**Selecting by maximum atomic spin moment among films with (110) faces that contain platinum**

Among 8 films with (110) faces that contain platinum, I wanted to find one with a maximum atomic spin moment of 0.824 μB, allowing 0.050 μB. Rather than calculating all of them, I computed the maximum atomic spin moment with PBEsol in FLEUR MaX-R8.1 for one candidate after another. The atomic positions and cell shapes are those obtained by an earlier relaxation with PBE. The following table summarises the density of states near the Fermi level of each candidate, taken from calculations carried out earlier.

```
candidate	crystal structure	film	DOS within 0.2 eV of the Fermi level (states/eV per atom)
NiPt(110)	P4/mmm	15.4 Å	1.579
CoNiPt2(110)	Pmmm	8.7 Å	1.256
Ni5Pt2(110)	–	9 Å, Pt at the surface	1.766
CoPt(110)	P4/mmm	11.4 Å	1.319
Ni2AuPt(110)	–	8 Å, Au at the surface	1.479
Al3Co5Pt2(110)	–	10 Å, Pt at the surface	1.029
FeCoPt2(110)	Pmmm	8.8 Å	0.992
Ni2CuPt(110)	–	8 Å, Cu at the surface	1.542
```

Among films with (110) faces that contain platinum, a higher density of states near the Fermi level has mostly gone together with a smaller maximum atomic spin moment in earlier results, and I let this guide my choice.

The search starts with FeCoPt2(110). Its maximum atomic spin moment is 3.095 μB. This is too high, so I turned to a crystal with a higher density of states near the Fermi level: Ni5Pt2(110), whose density of states near the Fermi level is 1.766 states/eV per atom. It gives 0.765 μB. Too low. The next choice is therefore NiPt(110), with a lower density of states near the Fermi level of 1.579 states/eV per atom. Its result is 0.832 μB. This is the crystal I was looking for, so the search ends here, after three runs.